A search over the thickness of a film with (010) faces for a target minimum direct gap of ZnCdHg2S4 (Cm)

For ZnCdHg2S4 (Cm), I determine with PBE calculations in VASP 6.6.1 the thickness of a film with (010) faces at which the minimum direct gap comes to 1.343 eV within 0.030 eV. The settings available to me were 4.1, 6.2, 8.2 and 10.3 Å, and I have no results in between.

A first calculation at 10.3 Å results in 1.093 eV.
My first result, obtained at one limit of the settings, was below the target. With only one direction left to explore, I ran 6.2 Å next and obtained 1.356 eV.
The result agrees with 1.343 eV within the tolerance, which concluded the search. In total I made two runs.